### Biaxial strain in the (100) plane as a means of setting the maximum zone-centre phonon frequency without LO shift of KNaTa2O6 (Amm2)

We determine the biaxial strain in the (100) plane at which the maximum zone-centre phonon frequency without LO shift of KNaTa2O6 (Amm2) reaches 861.9 cm⁻¹ to within 1.0 cm⁻¹, using PBEsol calculations performed with VASP. Runs could be performed exclusively at -1.5, 0, +1.5 and +3 %, and no intermediate settings were considered.

At 0 %, the first result is 875.2 cm⁻¹. The result exceeds the target. As the direction of the dependence is not yet known, a further run at +1.5 % is performed, yielding 881.9 cm⁻¹.

Reversing direction after the unfavourable step, we perform a run at -1.5 %, which gives 861.6 cm⁻¹. This falls within the tolerance, and the search is accordingly concluded. An interpolation between the calculated points places exactly 861.9 cm⁻¹ at about -1.47 %.